Searching single layers for a chosen ionisation energy

Using PBE+D3(BJ) in PySCF, we calculate the ionisation energy of 16 single layers one at a time until one reaches 5.56 eV, within 0.08 eV.

For each candidate, the table below lists the band gap obtained in earlier calculations.

```
candidate     band gap (eV)
InTe                   1.57
BiClO                  2.74
Bi2Sb4Te6Se3           0.80
Sb2Se3                 0.60
InS                    1.83
InAgI4                 0.69
SbBrO                  1.72
GaSe                   2.04
SnSeS                  0.92
InBiTeSe2              0.47
Bi5SbTe9               0.96
GaS                    2.56
Bi2Te3                 0.98
Sn2Se3S                0.76
GeS2                   1.41
SnS2                   1.56
```

Earlier results for single layers show that those with a larger band gap mostly have a higher ionisation energy. This trend guides the choice among the candidates.

Starting with InBiTeSe2, we obtain an ionisation energy of 5.28 eV.

As the value is too low, the next candidate should have a larger band gap. For InAgI4, with 0.69 eV, the calculation gives 5.58 eV.

That crystal meets the target within the tolerance, so the search concludes here, having taken two runs.